## Finding the strain along [110] under uniaxial stress that gives Ba2TiSnO6 (P4/mmm) a chosen mean nearest-neighbour distance

For Ba2TiSnO6 (P4/mmm), we look for the strain along [110] under uniaxial stress at which the mean nearest-neighbour distance comes to 2.1762 Å, within 0.0005 Å. Each run is a calculation with rigid-ion Morse in LAMMPS. Calculations are available only at the following settings: 0, +1.5, +3 and +4.5 %.

A first run at 0 % yields 2.1726 Å. The value so far is too low. Since stretching a crystal usually moves its atoms apart, the next setting should lie on the side this indicates, so we try +1.5 %. It gives 2.1759 Å. That is close enough to 2.1762 Å, and the search stops after two runs.